For PbTiO3 (I4/m), the biaxial strain in the (001) plane is sought at which the density comes to 6.715 g/cm³ (within 0.020 g/cm³). Calculations with PET-MAD-S 1.6 in UPET 0.3.1 were used for this. Calculations can be carried out at -1.5, -0.75, 0, +0.75 and +1.5 % only.

The first run, at 0 %, gives 6.862 g/cm³.

The value so far is too high. Since stretching a crystal usually lowers its density, the next run uses +1.5 %, which gives 6.711 g/cm³. With this, the tolerance is satisfied and the search was stopped.